Target formation energy: candidates from crystals that contain zirconium

We are looking for a crystal with a formation energy of -0.66 eV/atom, give or take 0.10 eV/atom, among 10 crystals that contain zirconium. Each candidate is calculated in turn with PBEsol, using VASP 6.6.1.

The table below gives the volume per atom of every candidate, taken from earlier calculations.

```
candidate   structure  volume per atom (Å³)
ZrHfIn2        P2_1/m                 22.23
Sr2ZrFeO6       Fm-3m                 12.06
Zr3Ti3C2N4         Cm                 10.85
YZrAg6           R-3m                 18.64
Zr4AlN3      P6_3/mmc                 13.93
Zr5CuSn3     P6_3/mcm                 20.54
Zr3Ti3C4         P3m1                 13.79
Ba3ZrTi2O9       Amm2                 13.49
ZrHfRu2O8        C222                 12.90
Zr3HfC2N2        Pmm2                 12.17
```

Among crystals that contain zirconium, a larger volume per atom has mostly gone with a higher formation energy in earlier results. The search uses this as a guide.

We begin with Ba3ZrTi2O9. Its formation energy is calculated as -3.31 eV/atom.

Below target, hence a candidate with a larger volume per atom: ZrHfIn2, with 22.23 Å³, giving -0.15 eV/atom.

The last two results, joined by a straight line, point to a volume per atom of about 20.82 Å³. Running Zr5CuSn3 (20.54 Å³), the nearest remaining, gives -0.62 eV/atom.

This is the crystal we were looking for, so the search stops here.